To determine at which biaxial strain in the (001) plane the strain normal to the plane of Li2FeTe2 (P-4m2) comes to 0.993 % (within 0.090 %), we performed a series of SevenNet-l3i5 calculations with SevenNet 0.13.0. Runs can be carried out only at -1, -0.5, +0.5 and +1 %, with no intermediate settings.

We began at +0.5 %, which yields −0.472 %. It is known that a crystal that is stretched in a plane usually gets thinner across it. As the value reached so far is too low, the search moves to the side this points to, where −0.5 % gives 0.472 %. The linear estimate based on the last two runs is about −1.05 %, and the closest setting that can be used, −1 %, gives 0.944 %. With this result inside the tolerance, the search stops, having taken three runs in total.

For completeness, every run discussed in this section is collected in the following table in chronological order.

```
strain (%),normal strain (%)
0.5,-0.472
-0.5,0.472
-1,0.944
```